For Co3NiSi8 (Cmmm), which strain along [010] under uniaxial stress gives a transverse strain of 0.854 %, to within 0.080 %? Calculations with MACE-MPA-0, run in MACE 0.3.16, will tell us. The set of available settings is limited to -2, -1, +1 and +2 %.

The first run, at +2 %, gives −0.796 %. The value so far is too low. Since a crystal that is stretched in one direction usually shrinks across it, the next setting should be +1 %, which gives −0.402 %. A straight line through the last two runs reaches the target at about −2.2 %. The nearest available setting is −2 %, which gives 0.834 %. This result is close enough to the target, so no further runs are needed.